This search determined the strain along [100] under uniaxial stress at which the volume per atom of GaInN2 (P-4m2) equalled 13.957 Å³ within 0.010 Å³, using PBE in Quantum ESPRESSO 7.5. The available settings were limited to -2, -1, 0, +1 and +2 %, and no runs were made at other values.

The run at +1 % came first and gave 13.894 Å³.

It was known that stretching a crystal usually gives it more volume. As the value was too low, +2 % was chosen next, and it gave 13.954 Å³. The result lay within the tolerance around the target of 13.957 Å³, so no further run was made.